Surface energy screening across films with (11-20) faces that contain molybdenum

Among 9 films with (11-20) faces that contain molybdenum, a crystal with a surface energy of 2.97 J/m² ± 0.05 J/m² is sought. Candidates are calculated one by one with PBE in Quantum ESPRESSO.

The mean nearest-neighbour distance of each candidate, known from earlier calculations, is listed below.

```
candidate      crystal structure    film  mean nearest-neighbour distance (Å)
TaWMo(11-20)                P3m1   6.8 Å                                2.714
RuMo(11-20)              WC type   5.5 Å                                2.592
MoSiC2(11-20)                R3m   4.7 Å                                1.879
WMoN2(11-20)            P6_3/mmc   7.2 Å                                2.108
ZrMoN2(11-20)              P-6m2   7.5 Å                                2.110
HfMoN2(11-20)              P-6m2   8.9 Å                                2.123
WMo2(11-20)                P-3m1  11.2 Å                                2.678
TiMoN2(11-20)              P-6m2   4.3 Å                                2.040
RuMoN2(11-20)           P6_3/mmc   7.2 Å                                2.045
```

In earlier results for films with (11-20) faces that contain molybdenum, mean nearest-neighbour distance and surface energy mostly rise together, with a larger mean nearest-neighbour distance corresponding to a higher surface energy. Candidates are chosen accordingly.

Run 1: HfMoN2(11-20), surface energy 2.03 J/m².

Since the result falls short of the target, the search turns to WMo2(11-20), whose mean nearest-neighbour distance is larger, at 2.678 Å. Its result is 2.95 J/m².

This meets the target within the tolerance, and the search among the crystals ends here.